# Volume per atom of TaAs (I4_1md) as a function of biaxial strain in the (001) plane

This section determines the biaxial strain in the (001) plane at which TaAs (I4_1md) has a volume per atom of 16.422 Å³, within 0.020 Å³, using LDA in Quantum ESPRESSO. Calculations can only be run at -2.25, -1.5, -0.75 and 0 %.

Starting at 0 %, the calculation yields 16.758 Å³.

So far the value is too high. Since stretching a crystal usually gives it more volume, the next setting lies on the side that corrects this, and -1.5 % gives 16.541 Å³.

The last two runs, joined by a straight line, point to about -2.32 %. Taking the nearest setting, -2.25 %, gives 16.414 Å³.

This lies within the tolerance, and the search ends here.

The table below gives every run in the order of execution.

| strain (%) | volume per atom (Å³) |
|---|---|
| 0 | 16.758 |
| -1.5 | 16.541 |
| -2.25 | 16.414 |